For GaB2PN2 (P3m1), which pressure gives a change in volume per atom of −5.27 % within 0.20 %? Calculations with MACE-MPA-0 in MACE 0.3.16 answer this. Runs are possible at 4, 8, 12 and 16 GPa only.

First run, at 16 GPa: −6.72 %. The first run used a setting at the end of the range. Its result was too low. Only settings on one side remain. The next run uses 12 GPa. It gives −5.27 %. The result is close enough to −5.27 %. The search ends here, after two runs.